To find the pressure at which Sr2CuI2Cl4 (I4/mmm) has a mean nearest-neighbour distance of 2.5497 Å within 0.0040 Å, runs at several settings are calculated with PBE in GPAW 26.7.0. Calculations are available only at 0, 1.5, 3 and 4.5 GPa.

A first run at 1.5 GPa yields 2.5844 Å. The value found up to this point is too high. Pressure usually brings the atoms closer together, so the search moves to 3 GPa, where the result is 2.5665 Å.

A straight line through the last two runs reaches the target at about 4.4 GPa. The nearest available setting is 4.5 GPa, which gives 2.5487 Å. That is close enough to the target of 2.5497 Å, and the search stops here.